Searching crystals of space group Cmmm that contain oxygen for a target effective electron mass

Which of 10 crystals of space group Cmmm that contain oxygen has an effective electron mass of 0.237 mₑ, within 0.020 mₑ? We calculate the effective electron mass with PBE in GPAW 26.7.0, one candidate after another. For each candidate, the minimum direct gap is already known from earlier calculations:

```json
[
  {"candidate": "Zr2SiGeO8", "minimum direct gap (eV)": 1.25},
  {"candidate": "GeTeO4", "minimum direct gap (eV)": 1.56},
  {"candidate": "Ba2SrTi3O9", "minimum direct gap (eV)": 1.95},
  {"candidate": "LaNbO4", "minimum direct gap (eV)": 2.36},
  {"candidate": "Ba2SrZrTi2O9", "minimum direct gap (eV)": 2.18},
  {"candidate": "Y2ScTaO7", "minimum direct gap (eV)": 3.23},
  {"candidate": "YNbO4", "minimum direct gap (eV)": 2.43},
  {"candidate": "La2ScTaO7", "minimum direct gap (eV)": 2.81},
  {"candidate": "TaSbO5", "minimum direct gap (eV)": 0.20},
  {"candidate": "Hf2SiGeO8", "minimum direct gap (eV)": 1.54}
]
```

Earlier results establish a rule that holds for crystals of space group Cmmm that contain oxygen: the minimum direct gap and the effective electron mass mostly rise together. This rule steers the search.

1. The search starts at Ba2SrTi3O9, whose effective electron mass is 0.599 mₑ.
2. To bring the result down, we take a crystal with a smaller minimum direct gap, namely Hf2SiGeO8 at 1.54 eV. Its result is 0.390 mₑ.
3. A linear estimate from the last two results places the target near a minimum direct gap of 1.24 eV. The nearest remaining candidate is Zr2SiGeO8 (1.25 eV), which yields 0.423 mₑ.
4. The rule of thumb fails for Zr2SiGeO8, whose result moves away from the target. Other factors besides the minimum direct gap play a part. We continue with TaSbO5, whose minimum direct gap is smaller at 0.20 eV, because the last result is too high. This yields 0.234 mₑ.

This crystal is the one the search looks for, so it ends here.